Calculations with PET-OMat-S, run in UPET, are used to find the biaxial strain in the (0001) plane at which Al4C3 (R-3m) has a strain normal to the plane of -0.21 % to within 0.04 %. Runs can be performed only at -1.6, -0.8, +0.8 and +1.6 %.

A first run at -0.8 % yields 0.20 %. With the result too high and given that a crystal that is stretched in a plane usually gets thinner across it, the search moves to +1.6 %: -0.45 %. Drawing a straight line through the last two results gives about +0.71 %, so the next run is at +0.8 %, the nearest setting. It gives -0.22 %. That meets the target of -0.21 % within the tolerance, and the search stops after three runs.